Here is the search for a maximum zone-centre phonon frequency without LO shift of 457 cm⁻¹, within 10 cm⁻¹, among 15 crystals of space group Pmm2. The maximum zone-centre phonon frequency without LO shift was calculated for one candidate at a time, with PET-OMat-S in UPET.

The table below lists each candidate together with its mean atomic mass, known beforehand.

| candidate | mean atomic mass (u) |
|---|---|
| TiGa3In2Sb6 | 101 |
| Ag2Pt2WMo3 | 135 |
| TiWSiC | 68 |
| Ti2NbNiSi8 | 39 |
| Hf2TiVO8 | 49 |
| CoCu3 | 62 |
| MnFeNi4Pt2 | 92 |
| CdHgSeS | 106 |
| SiGe | 50 |
| MgMnSeS | 48 |
| GaInAsP | 73 |
| HfTiCuP3 | 64 |
| CoCu4Ag3 | 80 |
| NiMoSiGe | 64 |
| ZrTaAl4Co6 | 61 |

Among crystals of space group Pmm2, a higher mean atomic mass usually goes with a lower maximum zone-centre phonon frequency without LO shift, at least in earlier results. That steered which candidates I picked. First up was GaInAsP, at 306 cm⁻¹. The value falls short, which calls for a lower mean atomic mass. Hf2TiVO8, with 49 u, gave 679 cm⁻¹. That is too high, so the next candidate had a higher mean atomic mass: HfTiCuP3, at 64 u. It gave 323 cm⁻¹. A linear estimate based on the last two runs points to a mean atomic mass of about 58 u, so I took ZrTaAl4Co6, whose mean atomic mass of 61 u is the nearest remaining. It gave 355 cm⁻¹. That is too low, so the next candidate had a lower mean atomic mass: SiGe, at 50 u. It gave 458 cm⁻¹. This crystal fits the target, so no further candidates needed checking.